Here we search for the biaxial strain in the (0001) plane that gives In2SeS (P-6m2) a minimum direct gap of 1.38 eV, within 0.04 eV, using r2SCAN+D3(BJ) in VASP 6.6.1. Keep in mind that runs can be done at -2, -1, 0, +1 and +2 % and nowhere in between.

A first run at +1 % gives 0.82 eV. This is below the target, but one point does not give a direction. A second run at -1 % gives 1.19 eV. A linear estimate from the last two runs points to about -2.0 %, so we run at -2 %, the closest setting, and get 1.38 eV. The result is within the tolerance, so no more runs are needed. The search took three runs.